Using r2SCAN in VASP 6.6.1, we look for the share of Zr replaced by Hf at which Zr3O (R-3c) has a lattice parameter c of 15.229 Å, give or take 0.020 Å. The workflow supports runs at 0, 33.3, 50, 83.3 and 100 % and at no other settings.

The first run, at 0 %, gives 15.589 Å. A first run at the outermost setting gave a value that was too high. The only way to go from there is toward the other end, so we tried 33.3 % next and got 15.476 Å. We are getting closer but have not reached the target yet, so we continue to 50 %, which gives 15.419 Å. The last step helped but did not go far enough, so we move on to 100 %. The result there is 15.242 Å. This meets the target of 15.229 Å within the tolerance, so no further runs are needed.